This search looks for the share of Si replaced by Sn that gives SiC (zinc blende) a Debye temperature of 820.5 K, within 30.0 K. All runs use PET-OMAD-S in UPET 0.3.1. Calculations can be done for 0, 25, 50, 75 and 100 % and for no other settings.

At 50 %, the first calculation gives 600.5 K. The value lies below the target. A second run at 0 % should show the direction. It gives 1103.4 K. Drawing a straight line through the two latest runs points to about 28 %. So the next run is at 25 %, which gives 823.3 K. This lies within the tolerance. The search ends.